We are given 12 crystals of four elements and need one with a band gap of 0.45 eV, to within 0.09 eV. Candidates are calculated one by one using revPBE+D3(BJ) in GPAW. The crystal structures used here had previously been relaxed with PBE. We start from the mean atomic mass, which is known for all candidates:

```
candidate           mean atomic mass (u)
SiSn2CO8 (C2)                      33.79
CsLi6BiO6 (R-3m)                   34.25
CsKSn2I6 (P4/mmm)                 117.08
Ga3InAsP3 (Amm2)                   61.48
Al2In2AsP3 (Amm2)                  56.43
AlInCu2S4 (P-3m1)                  49.64
GaIn3AsP3 (Pm)                     72.75
Al4GaBN6 (Cm)                      22.71
RbLi6BiO6 (R-3m)                   30.86
Sr2Ag2PbAs (P-6m2)                112.18
GaInAsP (R3m)                      72.61
Al2GaInN4 (P-42m)                  36.82
```

Since earlier results for crystals of four elements show that a higher mean atomic mass mostly comes with a smaller band gap, the mean atomic mass serves as a guide. For SiSn2CO8, the first candidate, the result is 2.55 eV. To bring the value down, Sr2Ag2PbAs is calculated (mean atomic mass 112.18 u, higher): 0.00 eV. To bring the value up, the next candidate has a lower mean atomic mass: GaIn3AsP3 (72.75 u). It returns 0.19 eV. Too low, then. Next is Ga3InAsP3, whose mean atomic mass of 61.48 u is lower, and it yields 0.44 eV. Since this crystal meets the target, the search is complete after four runs.